# Crystals that contain aluminium: screening for a target density

We calculate the density of 13 crystals that contain aluminium one by one with PBE in VASP until one reaches 6.0 g/cm³ within 0.1 g/cm³.

The following table gives the known mean atomic mass for each candidate.

```
candidate,structure,mean atomic mass (u)
AlNiCu,Imm2,50
ScAlGaInN4,Cm,39
RbAlO2,Pna2_1,36
YZr2Al3Ni3,Cm,59
Al3In2CuO8,Cm,36
AlIn3Bi2As2,Cm,117
ScHf3Al12,P4mm,57
Al3Ga3As5N,Pmm2,57
V2AlCu,P3m1,48
AlSbP2Cl2,P2/m,47
ScAlB2N4,Pm,19
Al2Ga4PN5,P3m1,36
Y2AlBN4,Pmm2,34
```

Among crystals that contain aluminium, a higher mean atomic mass mostly goes with a higher density, according to earlier results. The search uses this to pick candidates. The search begins with Y2AlBN4. Its density is 4.5 g/cm³. Too low. We therefore turn to YZr2Al3Ni3, whose mean atomic mass is higher at 59 u, and obtain 5.8 g/cm³. The last value lies below the target, so the next candidate needs a higher mean atomic mass. We choose AlIn3Bi2As2 (117 u), which gives 6.0 g/cm³. With this result the crystal matches 6.0 g/cm³, and the search stops after three runs.